We want the pressure at which TaCrC2 (P-6m2) has a lattice parameter a of 3.55 Å. A deviation of up to 0.01 Å is acceptable. The calculations use PBE in Quantum ESPRESSO. Only the settings 0, 5, 10 and 20 GPa are available for the calculations.

We begin at 0 GPa. The result is 3.58 Å. Physics helps here: pressure usually shortens the lattice parameters. The current value is too high. So we move to 10 GPa. Its result is 3.53 Å.

A straight line through the last two runs reaches the target at about 6.0 GPa. The nearest available setting is 5 GPa. It gives 3.55 Å. This is within the tolerance. The search ends here.

The table below lists all runs described above. They appear in the order in which they were made.

| pressure (GPa) | a (Å) |
|---|---|
| 0 | 3.58 |
| 10 | 3.53 |
| 5 | 3.55 |